Calculations with r2SCAN+D3(BJ) in VASP are used to determine the share of Si replaced by Pb at which the gap between filled and empty levels of Si3N4 (P6_3/m) equals 5.003 eV, within 0.100 eV. The crystal structures had been relaxed beforehand with HSE06. Calculations are available only at the following settings: 0, 4.17, 8.33 and 16.67 %.

Starting at 8.33 %, the calculation returns 3.121 eV. The result falls short of the target. To establish the direction, a second run is made at 4.17 %. It gives 3.268 eV.

The last step went in the right direction but not far enough. The next run, further on at 0 %, gives 4.997 eV. The result agrees with the target of 5.003 eV within the tolerance, so no further runs were made.